The lattice parameter a of In3BP4 (P-43m) is to reach 5.547 Å, within 0.002 Å, by a suitable choice of pressure. Calculations with PBE in GPAW find it. Only the settings 0, 0.5, 1, 1.5 and 2 GPa can be used for runs.

A first run at 0 GPa yields 5.595 Å. So far the result is too high, and pressure usually shortens the lattice parameters. This points to 0.5 GPa, which gives 5.583 Å.

The last two runs, joined by a straight line, meet the target at about 2.00 GPa. At 2 GPa, the nearest setting, the result is 5.548 Å. This lies within the tolerance, so the search ends after three runs.

The table below collects each run in turn, from first to last.

| pressure (GPa) | a (Å) |
|---|---|
| 0 | 5.595 |
| 0.5 | 5.583 |
| 2 | 5.548 |